There are 8 crystals that contain calcium to choose from. We want one whose formation energy is -0.6438 eV/atom, to within 0.0900 eV/atom. The formation energy is calculated for each candidate in turn, with VASP at the PBEsol level.

We already have mean nearest-neighbour distances for all candidates from earlier calculations. They are listed below.

| candidate | mean nearest-neighbour distance (Å) |
|---|---|
| Ca2ZrSnO6 (Pmm2) | 2.0910 |
| CaNi2Si2 (I4/mmm) | 2.4375 |
| Ca2Nb2O7 (C2/m) | 1.9350 |
| Ca2AgSn (Amm2) | 3.0787 |
| CaPbH4 (Pmn2_1) | 2.2787 |
| Ca2SiGeSn2O10 (C2) | 1.8387 |
| CaAlPO (P6_3mc) | 2.0515 |
| CaZnCdO3 (P3m1) | 2.0840 |

Among crystals that contain calcium, a larger mean nearest-neighbour distance mostly goes with a higher formation energy. This comes from earlier results. It helps us pick the next candidate.

Candidate 1 is Ca2AgSn. It gives -0.4902 eV/atom. The result is above the target. The next candidate should have a smaller mean nearest-neighbour distance. We take CaNi2Si2, whose mean nearest-neighbour distance is 2.4375 Å, and get -0.6947 eV/atom. This crystal matches the target within the tolerance. The search is done.